We want to find the biaxial strain in the (001) plane at which the strain normal to the plane of NaFeAs (P4/nmm) reaches -1.2 %, within 0.2 %. To answer this, we run MACE-MPA-0 calculations in MACE 0.3.16. We are restricted here to a fixed set of settings, namely -2.4, -1.2, +1.2 and +2.4 %.

We begin at -2.4 %, which gives 2.3 %.
We know that a crystal that is stretched in a plane usually gets thinner across it. With the current value too high, this points to -1.2 % as the next setting, and the run there gives 1.0 %.
Fitting a straight line to the last two points, we expect the target at roughly +0.8 %. The closest available choice, +1.2 %, yields -0.9 %.
The direction was right, but the target is not yet reached. Going on to +2.4 %, we obtain -1.7 %.
No available setting meets the target of -1.2 %. It lies between the results for the neighbouring settings +1.2 % and +2.4 %, yet both miss it by more than the tolerance. The best we can offer is +1.2 %, which gives -0.9 %, and a linear interpolation puts the target at roughly +1.6 %.